### How the density of AlGa4Sb2As3 (Cm) depends on share of As replaced by P

At what share of As replaced by P does the density of AlGa4Sb2As3 (Cm) come to 4.59 g/cm³, to within 0.03 g/cm³? I looked for it with PBE, run in VASP. The runs are limited to 0, 33.3, 66.7 and 100 %.

The first run, at 100 %, gives 4.42 g/cm³. Since the first run already used a setting at the end of the range, there was nowhere to go but back. Its value had been too low. I moved to 66.7 %. That run gives 4.60 g/cm³. That is within the tolerance, so the search stops here. By interpolation between the runs, 4.59 g/cm³ falls at about 68.5 %.